# A search through films that contain silver for a wanted value of density of states near the Fermi level

The task is to find, among 12 films that contain silver, one whose density of states near the Fermi level is 0.26 states/eV per atom to within 0.02 states/eV per atom. Each candidate is calculated in turn with PBE in the unnamed plane-wave code.

Before the search, we gather the mean nearest-neighbour distance of each candidate from earlier calculations into a table.

| candidate | crystal structure | film | mean nearest-neighbour distance (Å) |
|---|---|---|---|
| ZrZnAgC2(100) | I-4m2 | 4.1 Å | 2.0527 |
| Co5Ag2(0001) | – | 14 Å, Ag at the surface | 2.4553 |
| Ag5Se3Br2(110) | – | 10 Å, Br at the surface | 2.5608 |
| CaAg4Bi2(10-10) | R-3m | 7.0 Å | 2.8653 |
| AgSe(110) | zinc blende | 14.8 Å | 2.5462 |
| In2Ag(101) | I4/mcm | 6.7 Å | 2.8910 |
| Cu2AgSn(100) | – | 7 Å, Cu at the surface | 2.7142 |
| Ti3TlAg2Ge3(10-10) | – | 12 Å, Tl at the surface | 2.6447 |
| Ni2Cu2Ag2SnSb(110) | – | 9 Å, Sb at the surface | 2.6071 |
| Ag3Pd(100) | I4/mmm | 10.3 Å | 2.8409 |
| ZnAgPt2(110) | P4/mmm | 8.1 Å | 2.6638 |
| AgAuPd(001) | – | 12 Å, Ag at the surface | 2.8202 |

Among films that contain silver, a larger mean nearest-neighbour distance mostly goes with a lower density of states near the Fermi level, according to earlier results. This helps us choose the next candidate. A calculation for ZnAgPt2(110) comes first and yields 0.47 states/eV per atom. The result is above the target. The next candidate should have a larger mean nearest-neighbour distance, so we take CaAg4Bi2(10-10) (2.8653 Å) and obtain 0.27 states/eV per atom. That matches the target of 0.26 states/eV per atom, and the search is complete.